At what share of Br replaced by I does the refractive index of BiBrO (Pnma) reach 2.55, within 0.01? Calculations with r2SCAN in the unnamed plane-wave code answer the question. The calculations could be run only at 0, 25, 50, 75 and 100 %.

The search begins at 100 %, which gives 2.58.

The first result, from an end of the range, was too high. All remaining settings lie on one side of it. The next choice is 75 %. That run returns 2.55.

That counts as a match for 2.55. The search stops after two runs.